At which strain along [010] under uniaxial stress does the density of Zr2SiPb (Pmn2_1) reach 8.47 g/cm³, within 0.01 g/cm³? This is answered with PBEsol calculations in VASP. The calculations are limited to -3, -2, -1 and 0 %, and no other settings are possible.

A first calculation at -2 % gives 8.43 g/cm³. Current value: too low. Because stretching a crystal usually lowers its density, the search moves toward -3 %. Result: 8.47 g/cm³. The result falls within the tolerance. No further runs are needed.